For ZnCO3 (R-3c), the aim is a lattice parameter c of 13.7816 Å, within 0.0500 Å, by adjusting the pressure. Each run is calculated with PBEsol in VASP 6.6.1. Calculations are available only at 0, 5, 10, 15 and 20 GPa.

The search starts at 10 GPa, which gives 14.2775 Å.

The value so far is too high. Since pressure usually shortens the lattice parameters, the next setting is 20 GPa, which gives 13.8097 Å. The result meets the target of 13.7816 Å within the tolerance, so the search stops here.